Using PET-OMAD-S in UPET 0.3.1, we calculated the volume per atom for one candidate at a time in order to find which of 12 crystals of four elements reaches 15.13 Å³ within 0.70 Å³. Below, the candidates are listed together with their previously known mean atomic mass.

| candidate | mean atomic mass (u) |
|---|---|
| Ba2TiSnO6 (Pmm2) | 54 |
| KLaAsCl (R3m) | 72 |
| Cu2BiSbS4 (Pmn2_1) | 73 |
| BaBiBrO2 (I4mm) | 92 |
| Y2ScInN4 (P4mm) | 49 |
| Li2TaVS6 (R3) | 44 |
| K5AuAsP (P6_3mc) | 62 |
| Ca2CdCuS4 (P4/mmm) | 48 |
| Zn3CdSe2S2 (P3m1) | 66 |
| NaTlSb2Se4 (C2/m) | 98 |
| AlGaPN (P-6m2) | 35 |
| Ni3PtSi3Ge (Pm) | 66 |

In previous work on crystals of four elements, crystals with a higher mean atomic mass were found for the most part to have a larger volume per atom. This observation informed the order in which candidates were examined. For the first candidate, K5AuAsP, the calculation gave 32.60 Å³. The result lies above the target. The next candidate, AlGaPN, has a lower mean atomic mass (35 u) and gave 15.34 Å³. As the value lies within the tolerance, this is the crystal sought, found after two runs.